Search among crystals of space group Cmc2_1 for a target volume per atom

The volume per atom of 11 crystals of space group Cmc2_1 is calculated one candidate at a time, with PBE in VASP, until one reaches 13.73 Å³ within 0.50 Å³. The following table gives the known mean atomic mass of each candidate.

| candidate | mean atomic mass (u) |
|---|---|
| PdPt2Se3 | 122.25 |
| Cu2SiO3 | 33.86 |
| Si2N2O | 20.04 |
| PdBi | 157.70 |
| PdPt2S3 | 98.79 |
| BaNiF4 | 45.34 |
| Ho2GaCo3Sn4 | 105.12 |
| CsKSe3 | 81.78 |
| VCdAg4 | 99.14 |
| GaIn2P3 | 65.38 |
| PdPt2Te3 | 146.56 |

For crystals of space group Cmc2_1, earlier results link a higher mean atomic mass to a larger volume per atom in most cases. The choice follows this rule.

1. The search starts with Si2N2O, which gives 12.18 Å³.
2. The value falls short of the target, so the next candidate has a higher mean atomic mass. Cu2SiO3, at 33.86 u, gives 12.62 Å³.
3. Following a linear estimate, the target should lie at a mean atomic mass of about 68.72 u. No remaining crystal is closer to this than GaIn2P3, at 65.38 u. Its result is 24.41 Å³.
4. The last two results, joined by a straight line, suggest a mean atomic mass of about 36.83 u. The nearest candidate still available is BaNiF4 at 45.34 u. It gives 15.18 Å³.

The four runs ended without a result for 13.73 Å³. No untried candidate has a mean atomic mass between 33.86 u and 45.34 u, the range in which the results and the search rule place the wanted crystal. The closest was Cu2SiO3, with 12.62 Å³.